For 10 crystals of space group P4/mmm that contain nitrogen, the Young's modulus is computed one by one with PBE using VASP 6.6.1, until a value of 372.7 GPa within 10.0 GPa is found. In the following table, the formation energy known from earlier calculations is shown for each candidate.

| candidate | formation energy (eV/atom) |
|---|---|
| ZrHfN2 | -1.76 |
| HfSiCN | -0.41 |
| Ti2CN | -1.35 |
| InAlN2 | -0.17 |
| HfSiN2 | -0.56 |
| Sc3AlN4 | -1.65 |
| La2PN | -1.19 |
| ZrTiN2 | -1.68 |
| Mg6Zn2BN | -0.03 |
| HfVN2 | -1.32 |

The choice is guided by earlier results for crystals of space group P4/mmm that contain nitrogen, in which the Young's modulus is mostly lower where the formation energy is higher.

The first crystal calculated is HfSiCN, with a Young's modulus of 280.1 GPa. The value falls short of the target. Next, La2PN is chosen for its lower formation energy (-1.19 eV/atom), and 133.1 GPa is obtained. For La2PN, the rule of thumb fails, as the result departs from the target. Other factors besides the formation energy must play a part, and the search proceeds. Since the result is too low, a lower formation energy is required. The candidate ZrHfN2 (-1.76 eV/atom) gives 386.1 GPa. A straight line through the last two results puts the target at a formation energy of about -1.73 eV/atom. Of the remaining candidates, ZrTiN2 comes nearest (-1.68 eV/atom) and gives 405.6 GPa. The result for ZrTiN2 moved away from the target, contrary to the rule of thumb, so the formation energy is evidently not the only factor. The search is continued. Since the result is too high, a higher formation energy is required. The candidate Sc3AlN4 (-1.65 eV/atom) gives 373.0 GPa. The crystal looked for is thus identified, its result matching the target of 372.7 GPa.